Using BLYP+D3(BJ) in SIESTA 5.4.2, we look for the pressure that brings the lattice parameter b of AlGa5N6 (Cm) to 3.179 Å, with a tolerance of 0.002 Å. The available settings are limited to 0, 2.5, 5 and 7.5 GPa.

At 0 GPa, the first calculation yields 3.195 Å. Our current value is too high, and pressure usually shortens the lattice parameters. The search therefore moves to 2.5 GPa, which gives 3.180 Å. The result is close enough to the target, so we are done after two runs.